Finding the biaxial strain in the (0001) plane that gives NiO2 (P-3m1) a set minimum direct gap

HSE06 calculations in the unnamed plane-wave code are used to find the biaxial strain in the (0001) plane at which NiO2 (P-3m1) has a minimum direct gap of 2.423 eV, to within 0.020 eV. Before the calculations, each structure was relaxed using PBE+D3(BJ). The available settings are -1.5, -0.75, 0, +0.75 and +1.5 %, and no runs can be made at other values.

First run at 0 %: 2.551 eV. The value is above the target, and the direction is not yet known. Second run at -0.75 % gives 2.640 eV. On a straight line through the last two runs, the target falls at about +1.08 %. The run at +0.75 %, closest to that, gives 2.457 eV. Continuing in the same direction to +1.5 % gives 2.367 eV. The target of 2.423 eV falls between the results of two adjacent settings, +0.75 % and +1.5 %. Both miss the tolerance, so the search stops without a match. The best available is +0.75 % at 2.457 eV. A linear estimate places the target at about +1.03 %.